The aim is the biaxial strain in the (001) plane that brings the volume per atom of Sn5Te4S (I4/mmm) to 31.2 Å³, within 0.1 Å³. Calculations with PBE in VASP answer this. Calculations are available only at -0.5, 0, +0.5 and +1 %.

The first run, at 0 %, gives 31.5 Å³. As stretching a crystal usually gives it more volume and the result so far is too high, the search moves to -0.5 %, giving 31.2 Å³. The result matches the target of 31.2 Å³ within tolerance, and no further runs are needed.